The question is at which biaxial strain in the (0001) plane the band gap of LaYAl2O6 (R32) reaches 5.050 eV, within 0.006 eV. Calculations with r2SCAN in VASP answer it. The geometries come from an earlier relaxation with PBEsol, a separate method. Calculations are available only at -2.4, -1.6, -0.8 and 0 %.

We begin with a run at 0 %. This gives 5.171 eV. With the starting setting at the edge of what is available and its result above the target, the search can only proceed in one direction. It moves to -1.6 %, where the calculation returns 5.113 eV. The direction was right, but the step was too short. We go further, to -2.4 %. This gives 5.046 eV. This value is close enough to 5.050 eV. The search ends after three runs. By interpolation, the setting for exactly 5.050 eV is about -2.352 %.